Which of 10 crystals of space group Pmmm has a mean nearest-neighbour distance of 1.82 Å, within 0.01 Å? We calculated the mean nearest-neighbour distance with rigid-ion Morse in LAMMPS, one candidate at a time. The candidates and their previously known mean atomic mass are as follows.

| candidate | mean atomic mass (u) |
|---|---|
| BaSrZrTiO6 | 46.0 |
| ZrSnO4 | 45.7 |
| TiSi3O8 | 21.7 |
| ZrSiO4 | 30.6 |
| Ti3GeO8 | 28.7 |
| ZrSi2SnO8 | 32.8 |
| ZrGeO4 | 38.0 |
| BaSrZrSnO6 | 53.1 |
| SrCaTiSnO6 | 39.0 |
| TiSnO4 | 38.4 |

Among crystals of space group Pmmm, a higher mean atomic mass has mostly been found together with a larger mean nearest-neighbour distance in earlier results, and the selection of candidates was guided accordingly.

1. The first candidate, ZrGeO4, gives a mean nearest-neighbour distance of 1.96 Å.
2. To lower the result, we selected a crystal with a lower mean atomic mass: Ti3GeO8, at 28.7 u. Its calculation yields 1.93 Å.
3. Since the result is too high, TiSi3O8, whose mean atomic mass is lower at 21.7 u, was calculated next, giving 1.83 Å.

This crystal thus satisfies the target of 1.82 Å within the tolerance and is the one sought.